The task in this exercise is to find the pressure that brings the density of Ca4CI4 (I4/mmm) to 4.216 g/cm³, to within 0.020 g/cm³, using r2SCAN as implemented in VASP. Calculations are available only at the following settings: 0, 1.5, 3 and 4.5 GPa.

We begin at 3 GPa and obtain 4.514 g/cm³. Physics tells us that pressure raises the density. With the current value too high, the search moves to 1.5 GPa, which gives 4.368 g/cm³.

Fitting a straight line to the last two results puts the target at roughly −0.1 GPa. Running at 0 GPa, the nearest setting, gives 4.205 g/cm³. Since this result is within the tolerance of the target, no further run is needed.